Finding the biaxial strain in the (0001) plane at which GaIn3N4 (P3m1) reaches a target volume per atom

Target: a volume per atom of 14.564 Å³ ± 0.020 Å³ for GaIn3N4 (P3m1). Runs with PBEsol in VASP vary the biaxial strain in the (0001) plane until the target is met. Runs are possible only at -1, -0.5, 0, +0.5 and +1 %.

The first run, at 0 %, gives 14.465 Å³. The current result is too low. It is known that stretching a crystal usually gives it more volume. This points to +0.5 %, which gives 14.559 Å³. The result is close enough to the target of 14.564 Å³. The search stops here.